# Search for a target Young's modulus among crystals of space group P4/mmm

The search seeks, among 12 crystals of space group P4/mmm, one with a Young's modulus of 234 GPa to within 9 GPa, calculating each candidate in turn with PET-OMat-S in UPET 0.3.1. The table lists the mean nearest-neighbour distance of each candidate as obtained in earlier calculations.

```
candidate      mean nearest-neighbour distance (Å)
Ti2SnBrN3                                     2.24
La2CuAu                                       3.21
Fe2NiPt                                       2.60
In4CoPd                                       2.71
MnCo                                          2.47
Hf2NiRu                                       2.77
Hf2CN                                         2.29
Ti3Nb2MoN6                                    2.12
YInN2                                         2.41
CsYCr2O6                                      2.09
MnGa2Ru                                       2.62
Cs2CdPbBr2Cl4                                 2.97
```

Candidates are selected according to a trend among crystals of space group P4/mmm: earlier results show that a larger mean nearest-neighbour distance mostly goes with a lower Young's modulus.

The first calculation, of Hf2CN, yields 426 GPa. To lower the result, Cs2CdPbBr2Cl4, with a larger mean nearest-neighbour distance of 2.97 Å, is calculated next: 26 GPa. From the last two results, a linear estimate gives a mean nearest-neighbour distance of about 2.62 Å. The closest candidate left is MnGa2Ru (2.62 Å), which gives 124 GPa. Since the value is too low, YInN2 follows, with its smaller mean nearest-neighbour distance of 2.41 Å. The result is 241 GPa. The search ends here, as this crystal fulfils the requirement.